It was to be found which of 12 crystals of space group I4/mmm that contain platinum reaches a formation energy of -0.7299 eV/atom, within 0.0300 eV/atom. For this, the candidates were calculated one at a time with PBE, using Quantum ESPRESSO 7.5. The mean atomic mass is already known for every candidate and is listed below:

| candidate | mean atomic mass (u) |
|---|---|
| CoPt2Si6 | 68.62 |
| AlCu2Pt2 | 108.85 |
| Fe2Ni3Pt2 | 96.85 |
| Al2Co2Pt | 73.38 |
| Pt4Ru | 176.28 |
| Sr4Fe2NiPtO12 | 45.40 |
| Li2PtH4 | 30.43 |
| Pt2Ru3 | 138.67 |
| Fe2Pd3Pt2 | 117.30 |
| PtRu4 | 119.87 |
| Al10CuPt4 | 74.25 |
| Ni3Pt2 | 113.25 |

In the search, use was made of earlier results for crystals of space group I4/mmm that contain platinum, which show that a higher formation energy is mostly found together with a higher mean atomic mass.

The search was started with AlCu2Pt2, which gave -0.5242 eV/atom. Too high a result was obtained, and the next candidate, Fe2Ni3Pt2, was picked for its lower mean atomic mass of 96.85 u. Its result is -0.0690 eV/atom. The rule of thumb did not hold for Fe2Ni3Pt2: its result lies further from the target. So more than the mean atomic mass counts, and further candidates were calculated. To bring the result down, Sr4Fe2NiPtO12 was taken next, as its mean atomic mass of 45.40 u is lower. It gave -1.7245 eV/atom. From a straight line through the last two results, a mean atomic mass of about 76.31 u would be needed. Al10CuPt4, with 74.25 u, is the closest of those left and gave -0.7443 eV/atom. The target of -0.7299 eV/atom is met within the tolerance, so this crystal is the one that was sought.